Among 10 crystals of space group R3m, which has a band gap of 2.64 eV, within 0.10 eV? To find out, we calculated the band gap of one candidate at a time with LDA in CP2K. We did not relax the structures again. They had already been relaxed with r2SCAN.

Before the search, the mean atomic mass of each candidate was already available. It is listed below.

```
candidate  mean atomic mass (u)
Al7As5P2                   44.7
MgHgTe2                   120.0
Al2B3N5                    15.6
Hg5Te2Se3                 149.5
ZrTiPb2O6                  64.9
In7As5P2                   88.6
GeSn5C4                    71.4
Ga7Sb3As4                  82.4
Ga7As5P2                   66.0
CdPb4Te4S                 148.4
```

In earlier results for crystals of space group R3m, the mean atomic mass and the band gap mostly move in opposite directions, so that a higher mean atomic mass goes with a smaller band gap. We use this to pick candidates.

The search begins with CdPb4Te4S. Its band gap is 0.48 eV. The result falls short of the target, which points to a crystal with a lower mean atomic mass. For ZrTiPb2O6, with 64.9 u, the value is 2.59 eV. That matches the target of 2.64 eV, so this is the crystal sought, found after two runs.